This part of the data set looks for a crystal among 9 films that contain potassium whose ionisation energy is 3.97 eV, to within 0.10 eV. Candidates are calculated one after the other with HSE06@PBE in GPAW. The geometries come from an earlier relaxation with r2SCAN and were kept as they were for the present calculations. The following table lists the candidates together with their band gap, which earlier calculations had already provided.

| candidate | crystal structure | film | band gap (eV) |
|---|---|---|---|
| KAuS(100) | Cmcm | 9.4 Å | 2.9 |
| KBiS2(11-20) | R-3m | 4.2 Å | 3.1 |
| KBrO3(11-20) | R3m | 5.9 Å | 6.1 |
| KClO3(010) | P2_1/m | 11.2 Å | 6.9 |
| KSeCN(010) | Pbcm | 10.0 Å | 4.6 |
| KCl(110) | rock salt | 13.3 Å | 5.6 |
| K2S(111) | antifluorite | 12.7 Å | 3.0 |
| K2Te(111) | antifluorite | 14.3 Å | 2.8 |
| KIO3(11-20) | R3m | 6.2 Å | 4.8 |

For films that contain potassium, earlier results show that the band gap and the ionisation energy mostly rise together, with a larger band gap usually meaning a higher ionisation energy. This pattern guided which candidates were tried.

A first calculation, for KAuS(100), returns 4.95 eV.

To bring the value down, the search turns to K2Te(111), which has a smaller band gap of 2.8 eV. Its result is 4.04 eV.

This crystal is therefore the one the search was looking for, found after two runs.